### Log: Fermi velocity of LuGa3 (Cu3Au type) as a function of strain along [111] under uniaxial stress

Using PBE in the unnamed code, I vary the strain along [111] under uniaxial stress until the Fermi velocity of LuGa3 (Cu3Au type) is 7.77 ×10⁵ m/s to within 0.02 ×10⁵ m/s. My runs have to be done at one of 0, +1.5, +3 and +4.5 %.

I started at 0 % and got 8.03 ×10⁵ m/s. My starting point was already at the end of the range, and the result there was too high. That leaves only one direction to go, so the next run was +1.5 %, which gave 7.94 ×10⁵ m/s.

By a straight line through the last two results, the target lies at about +4.3 %. I ran the nearest setting, +4.5 %, and got 7.55 ×10⁵ m/s. Drawing a straight line through the last two points puts the target near +2.8 %. At +3 %, the nearest available, the result is 7.77 ×10⁵ m/s. Done. +3 % gives 7.77 ×10⁵ m/s, close enough to 7.77 ×10⁵ m/s.